# Solution: choosing among crystals that contain titanium by maximum zone-centre phonon frequency without LO shift

We look among 15 crystals that contain titanium for one with a maximum zone-centre phonon frequency without LO shift of 267.5 cm⁻¹, within 20.0 cm⁻¹. Each candidate is calculated separately with MACE-MPA-0 in MACE 0.3.16. The table below lists the mean nearest-neighbour distance for each candidate, taken from earlier calculations.

```
candidate,structure,mean nearest-neighbour distance (Å)
Ti2PdPt,Pmm2,2.7386
Mg2ZrTiO6,Fm-3m,2.1206
Lu2ScTiO6,I4/m,2.0405
TiNbCu4,F-43m,2.5924
Ti4Ni3IrSi4,Pm,2.4183
ZrTiPb2O6,I4/m,2.1389
Ti2ZnCdO6,R3,1.9387
Ti2SiC,Pmmn,2.1782
TiWSi2,Imm2,2.5473
TiTaNb2C3,R3m,2.1779
Ti4Al6Co7,Im-3m,2.4781
Ti2NiPtSn2,R3m,2.5846
ZrTiGe2Se8,Immm,2.5433
Zr2Ti2SiGe,P4mm,2.6252
Mg2TiGeO6,P4/mmm,2.0256
```

What we know from crystals that contain titanium is that a larger mean nearest-neighbour distance tends to come with a lower maximum zone-centre phonon frequency without LO shift. The choice of candidates follows from this.

For Lu2ScTiO6, the first crystal we calculate, the maximum zone-centre phonon frequency without LO shift is 748.8 cm⁻¹.

The value exceeds the target, so TiWSi2, with a larger mean nearest-neighbour distance of 2.5473 Å, comes next and gives 281.4 cm⁻¹.

We have found the crystal we were looking for, after two runs.